The target is a Debye temperature of 605.27 K, within 20.00 K, and the candidates are 10 crystals of four elements. Calculations with PET-MAD-S 1.6+D3(BJ) in UPET 0.3.1 are run for one candidate after another. For all candidates, the mean atomic mass is available before the search begins. The values are as follows.

```
candidate    structure  mean atomic mass (u)
In4SbAsP2        P-4m2                 89.74
Mg6Te4SeS         C222                 63.94
CdAg2SnTe4       I-42m                119.66
Al3GaIn2N6        P31m                 38.70
ScGaInN3          P3m1                 45.25
SiBPN4              R3                 17.99
MgZnCd2Te4         I-4                103.11
Al2B3As2P3          Cm                 32.92
GeSnTeS3            P1                 69.19
BaSr7Zn4S12         Pm                 58.20
```

For crystals of four elements, earlier results indicate that the Debye temperature is mostly lower where the mean atomic mass is higher. The search uses this to decide which candidate to try. The first candidate is CdAg2SnTe4, with a calculated Debye temperature of 134.85 K. The last result falls short of the target, so BaSr7Zn4S12 is calculated next, with a lower mean atomic mass of 58.20 u. It gives 321.52 K. To bring the value up, the next candidate should have a lower mean atomic mass. The choice is SiBPN4, at 17.99 u, which gives 880.10 K. By a straight line through the two latest results, the target lies near a mean atomic mass of 37.77 u. So next is Al3GaIn2N6, at 38.70 u: 607.36 K. That meets the target of 605.27 K within the tolerance, and the search stops after four runs.